The aim is to find the share of W replaced by Fe at which W (bcc) has a lattice parameter a of 3.145 Å (tolerance 0.020 Å). Calculations were run with PBEsol in VASP 6.6.1. The available settings are limited to 0, 25, 50, 75 and 100 %.

The search begins at 25 %, which yields 3.080 Å. The result is under the target, but one run alone gives no direction. At 50 %, the value is 2.977 Å.

Drawing a straight line through the last two results puts the target near 9 %. At 0 %, the nearest setting available, the value is 3.156 Å. This meets the target within the tolerance, and the search finished after three runs.

All of the runs described above are given in the following table, in the order in which they were made.

\begin{tabular}{lr}
\hline
share replaced (\%) & a (Å) \\
\hline
25 & 3.080 \\
50 & 2.977 \\
0 & 3.156 \\
\hline
\end{tabular}